We want to find the biaxial strain in the (0001) plane at which Zn5Se4S (R3m) has a mean nearest-neighbour distance of 2.397 Å, allowing a tolerance of 0.001 Å. The calculations use PBEsol in VASP. We were able to run the calculations at -0.5, 0, +0.5 and +1 %, and at no other settings.

At +0.5 %, the starting point, the result is 2.408 Å. With the value too high, the choice of the next setting follows from the fact that stretching a crystal usually moves its atoms apart. Accordingly, -0.5 % is tried next, and it yields 2.397 Å. Since this matches the target of 2.397 Å within the tolerance, no further runs are needed.